**Search over share of N replaced by As for the target density of Ga2InN3 (Cmc2_1)**

Target: a density of 6.24 g/cm³ for Ga2InN3 (Cmc2_1), tolerance 0.06 g/cm³. Variable: share of N replaced by As. Calculations: PET-OMat-S in UPET. The accessible settings are limited to 0, 16.7, 50, 83.3 and 100 %.

The first run, at 16.7 %, gives 6.09 g/cm³. With the value too low and no direction yet known, the next setting is 0 %. Result: 6.27 g/cm³. The target of 6.24 g/cm³ is met within tolerance, and the search stops here.